**A target formation energy among crystals of four elements**

Among 8 crystals of four elements, the search looks for one with a formation energy of -0.5440 eV/atom, within 0.0700 eV/atom. Each candidate is calculated separately with PBE in VASP 6.6.1.

The mean atomic mass of each candidate is already known and is listed below.

| candidate | mean atomic mass (u) |
|---|---|
| Nb3Co2NiSi3 (P3m1) | 59.9 |
| Pb4AsTe2Br (P-1) | 154.9 |
| Hf3TiSi2Ge2 (Fmmm) | 98.1 |
| SrCa2Fe6As6 (C2/m) | 63.5 |
| BaSr2Sn3O9 (Cmmm) | 54.2 |
| AlGa2BiAs2 (I-4m2) | 87.5 |
| Ni7PtSi3Ge (Pm) | 63.6 |
| LaSc2SbO6 (R32) | 44.7 |

The choice of candidate follows a trend from earlier results for crystals of four elements: where the mean atomic mass is higher, the formation energy is mostly higher as well.

The search starts with AlGa2BiAs2, which gives -0.2159 eV/atom.

Too high. The next candidate, Ni7PtSi3Ge, has a lower mean atomic mass of 63.6 u and gives -0.4914 eV/atom.

The result is close enough to the target, and the search stops at this crystal.